Among 11 films with (0001) faces, one is sought whose surface energy equals 1.693 J/m² to within 0.070 J/m². Calculations with rigid-ion Morse in LAMMPS are made for a single candidate at a time.

The candidates and their mean nearest-neighbour distance, as obtained in earlier calculations, are tabulated below.

```
candidate      crystal structure    film  mean nearest-neighbour distance (Å)
TiCoO3(0001)                 R-3   9.3 Å                               1.9319
Li2MnO2(0001)              P-3m1   5.2 Å                               2.0245
TiZnO3(0001)                 R-3  18.8 Å                               1.9238
Sc2O3(0001)                 R-3c   4.8 Å                               1.9878
TiNiO3(0001)                 R-3   9.2 Å                               1.8448
MgSnO3(0001)                 R-3   4.7 Å                               1.9732
Gd2O3(0001)                P-3m1  11.9 Å                               2.3145
MgTiO3(0001)                 R-3   4.7 Å                               1.7822
MgO(0001)               P6_3/mmc   6.3 Å                               2.0247
SiO2(0001)                P3_121   7.4 Å                               1.5371
ZnSnO3(0001)                 R-3   4.8 Å                               1.9527
```

Among films with (0001) faces, a larger mean nearest-neighbour distance has mostly gone with a lower surface energy in earlier results. This trend is used to choose which candidate to try.

First to be calculated is Li2MnO2(0001), with a surface energy of 0.691 J/m².

Since the result is below the target, MgTiO3(0001) is chosen next for its smaller mean nearest-neighbour distance of 1.7822 Å. Its result is 2.417 J/m².

A straight line through the two most recent results gives an estimated mean nearest-neighbour distance of 1.8838 Å for the target. TiNiO3(0001), whose mean nearest-neighbour distance of 1.8448 Å is the nearest available, gives 1.715 J/m².

That matches the target of 1.693 J/m² to within tolerance, so this crystal is the one sought, found after three runs.